# Dependence of the density of states near the Fermi level of Ga2PN (P4/mmm) on biaxial strain in the (001) plane

We sought the biaxial strain in the (001) plane at which the density of states near the Fermi level of Ga2PN (P4/mmm) reaches 0.336 states/eV per atom, within 0.006 states/eV per atom, using r2SCAN calculations in the unnamed code. Only the settings -2.4, -1.2, 0, +1.2 and +2.4 % can be computed.

The initial run at −1.2 % resulted in 0.369 states/eV per atom. Since one run alone gives no direction and the value was too high, a second run followed at +1.2 %. It yielded 0.425 states/eV per atom. A linear estimate from the last two runs places the target near −2.6 %. We used the nearest available setting, −2.4 %, and obtained 0.337 states/eV per atom. This meets the tolerance. In total, the search required three runs.

The runs described in this section are listed below in the order of execution.

| strain (%) | DOS within 0.2 eV of the Fermi level (states/eV per atom) |
|---|---|
| −1.2 | 0.369 |
| 1.2 | 0.425 |
| −2.4 | 0.337 |